The band gap of Ga3InSe4 (P3m1) is to be brought to 0.66 eV, within 0.04 eV, by choosing the biaxial strain in the (0001) plane. revPBE+D3(BJ) calculations in the unnamed code are used. Structure relaxation was done earlier, with PBE+D3(BJ). Calculations are available only at -2, -1, 0, +1 and +2 %.

A first calculation at -1 % yields 0.88 eV. This lies above the target. To find the direction, a run at 0 % follows. It yields 0.66 eV. The value is within the tolerance of the target, so the search stopped.